Let's find which of 8 crystals that contain nitrogen reaches a density of 6.5 g/cm³, within 0.3 g/cm³. The density of each candidate comes from r2SCAN in VASP, one at a time.

The table gives the mean atomic mass for each candidate, which we have already.

| candidate | mean atomic mass (u) |
|---|---|
| Ti4TaC2N3 (R3m) | 43.8 |
| Ta2W4C5N (Cm) | 97.6 |
| TaNbCN (P-6) | 75.0 |
| TaN (P-62m) | 97.5 |
| ZrTi2N3 (I4/mmm) | 38.2 |
| YSc4Ga2N7 (Cm) | 36.2 |
| Ta3C2N (R32) | 96.8 |
| Zr2WN3 (P-3m1) | 68.1 |

So for crystals that contain nitrogen, the earlier results suggest a rule: when the mean atomic mass is higher, the density is mostly higher too. We use that to pick candidates.

We start with TaNbCN, and its density comes out at 10.5 g/cm³.

We're over the target, so the next candidate should have a lower mean atomic mass. Ti4TaC2N3 has 43.8 u, and it comes out at 7.3 g/cm³.

The result is above the target, so we pick a crystal with a lower mean atomic mass, namely ZrTi2N3 at 38.2 u, and get 6.0 g/cm³.

Think of it as an interval on the number line, from 38.2 u to 43.8 u. That's where the mean atomic mass ought to be, given the results and the rule behind the search. Every untried candidate lies outside it. The nearest point we actually reached is ZrTi2N3, at 6.0 g/cm³, so the search ends there.